**Which of the crystals of space group C2/m has the required minimum direct gap**

Using LDA in Quantum ESPRESSO, we calculate the minimum direct gap of 15 crystals of space group C2/m one by one until we find a value within 0.2 eV of 1.8 eV. Structural relaxation was done separately, with PBEsol, ahead of the calculations reported here. Each candidate's mean atomic mass is known beforehand and appears in the table below.

| candidate | mean atomic mass (u) |
|---|---|
| In2Si2O7 | 36.2 |
| AlGaAg2O4 | 47.1 |
| CdSnO3 | 55.8 |
| NbNO | 41.0 |
| Al2O3 | 20.4 |
| ZrHf2TiO8 | 52.0 |
| Sc2AlN3 | 26.5 |
| Sc2InN3 | 41.1 |
| CaV2O6 | 26.4 |
| NaAgH2F4 | 26.1 |
| Pb5Te4S | 157.8 |
| TiO2 | 26.6 |
| TaAlN2O | 50.4 |
| TaAlO4 | 45.3 |
| Ti3SiO8 | 25.0 |

Earlier results for crystals of space group C2/m show that those with a higher mean atomic mass mostly have a smaller minimum direct gap. We use this to guide the choice of the next candidate.

Starting with Pb5Te4S, we obtain 0.5 eV.

That is below the target, so the next candidate should have a lower mean atomic mass: CdSnO3, whose mean atomic mass is 55.8 u. It gives 0.4 eV.

The rule of thumb failed for CdSnO3, whose result moved away from the target. Mean atomic mass is only part of the picture, and the search goes on. To bring the value up toward the target, we try a lower mean atomic mass. Al2O3, at 20.4 u, gives 4.8 eV.

According to a straight line through the two most recent results, the target corresponds to a mean atomic mass of about 44.5 u. The candidate closest to this value is TaAlO4, with 45.3 u, and it produces 4.4 eV.

Too high. We move to a crystal with a higher mean atomic mass, namely ZrHf2TiO8 (52.0 u), which gives 1.9 eV.

That meets the requirement, and this crystal is the one the search was after. The search took five runs.